The question is at which pressure the minimum direct gap of BaO2 (Pnma) reaches 3.719 eV, within 0.007 eV. It is answered by calculations with PBE in SIESTA 5.4.2. The geometries on which these values rest were obtained by relaxation with r2SCAN. At settings other than 0, 1.5, 3 and 4.5 GPa, no runs could be done.

Starting at 0 GPa, one obtains 3.634 eV. At the outermost setting the first result falls short of the target. The remaining candidates all lie on one side of it, so 1.5 GPa follows, with the result 3.665 eV. A linear estimate from the last two results places the target near 4.1 GPa. The run is made at 4.5 GPa, the closest available setting, and yields 3.736 eV. As the target is enclosed by the runs at 1.5 GPa and 4.5 GPa, the next setting is 3 GPa, between them. It gives 3.699 eV. No available setting meets the tolerance. The target of 3.719 eV lies between the results for the neighbouring settings 3 GPa and 4.5 GPa, of which 4.5 GPa comes closer, at 3.736 eV. A straight line through the two results reaches the target near 3.8 GPa.

The runs described above are listed below in the order in which they were carried out.

<table>
<tr><th>pressure (GPa)</th><th>minimum direct gap (eV)</th></tr>
<tr><td>0</td><td>3.634</td></tr>
<tr><td>1.5</td><td>3.665</td></tr>
<tr><td>4.5</td><td>3.736</td></tr>
<tr><td>3</td><td>3.699</td></tr>
</table>